We ask at which thickness of a film with (101) faces the density of states near the Fermi level of YB2C2 (P4/mbm) reaches 0.336 states/eV per atom, within 0.006 states/eV per atom, and answer with PBEsol calculations in GPAW 26.7.0. Here the calculation accepts only a few settings, namely 5.8, 7.3, 8.8 and 10.2 Å.

At 8.8 Å, our first run yields 0.222 states/eV per atom. Too low. With only one run we lack a direction, so we calculate at 5.8 Å and find 0.340 states/eV per atom. That value lies close enough to the target, 0.336 states/eV per atom, and we stop after two runs.